This page records a search for the share of Sn replaced by Si that brings the Young's modulus of GeSn (zinc blende) to 86.04 GPa (tolerance 3.00 GPa), using PET-MAD-S 1.6 as implemented in UPET 0.3.1. Results can be obtained at 0, 25, 50, 75 and 100 %, but not at intermediate or further settings.

The first run, at 100 %, gives 116.58 GPa. The value from the first run, taken at an end of the range, was too high. Since the search cannot go further in that direction, it proceeds to 75 %, where the value is 96.44 GPa. Since the last change was in the correct direction but insufficient, 50 % is tried next and yields 85.47 GPa. This result is close enough to the target, within the stated tolerance, and the search ends at this point.